This record covers a search among 17 films with (110) faces that contain nitrogen for a surface energy of 0.83 J/m² within 0.07 J/m². The surface energy of each candidate was calculated individually, using PBE in the unnamed plane-wave code.

Values of mean nearest-neighbour distance for all candidates, taken from previous calculations, were as follows.

```
candidate       crystal structure    film  mean nearest-neighbour distance (Å)
Sc3InN4(110)               P4/mmm  11.4 Å                               2.2195
Sc2AlN3(110)               I4/mmm   8.8 Å                               2.0767
Ta3Mo3N4(110)                P4mm   8.6 Å                               2.0986
WMoN(110)                    Imma   6.0 Å                               2.0108
Hf3TiC2N2(110)               P4mm   6.8 Å                               2.1785
TiN(110)                rock salt   9.0 Å                               2.0484
ScInN2(110)                P4/mmm   9.2 Å                               2.2315
TiNb4N5(110)               I4/mmm   8.8 Å                               2.1384
ZrTi3VN5(110)                I4mm   6.5 Å                               2.0491
Y2Sc3N5(110)               I4/mmm   4.7 Å                               2.1798
Hf2TiCN2(110)              I4/mmm   8.9 Å                               2.1427
Ti2CN(110)                 P4/mmm   8.6 Å                               2.0758
NaGe2N3(110)               Cmc2_1  15.1 Å                               1.9190
Sc4InN5(110)               I4/mmm   9.1 Å                               2.2031
Hf3CN2(110)                I4/mmm   9.2 Å                               2.1955
AlN(110)              zinc blende  18.6 Å                               1.8811
ZrHfCrN3(110)                I4mm   4.5 Å                               2.1314
```

The candidates were ordered using a trend found in earlier results for films with (110) faces that contain nitrogen: those with a larger mean nearest-neighbour distance mostly had a lower surface energy.

A first calculation for NaGe2N3(110) returned 1.03 J/m².

Since the value exceeded the target, WMoN(110) was chosen for its larger mean nearest-neighbour distance of 2.0108 Å. The result was 2.63 J/m².

Against expectation from the mean nearest-neighbour distance, the result for WMoN(110) moved away from the target. The search was continued. To bring the value down, a larger mean nearest-neighbour distance was needed. ScInN2(110), at 2.2315 Å, was calculated and returned 0.86 J/m².

The result met the target of 0.83 J/m² within the tolerance, so this was the crystal being sought.